# Finding the biaxial strain in the (10-10) plane that gives Li4NCl (R-3m) a target density

Target: a density of 1.72 g/cm³ for Li4NCl (R-3m), within 0.01 g/cm³. The biaxial strain in the (10-10) plane is varied. Runs use WC in GPAW 26.7.0. Runs are available only at -1.5, 0, +1.5 and +3 %.

Starting at +1.5 % gives 1.65 g/cm³.

The value is too low, and stretching a crystal usually lowers its density. So -1.5 % comes next. It gives 1.72 g/cm³. This meets the target of 1.72 g/cm³. No further runs.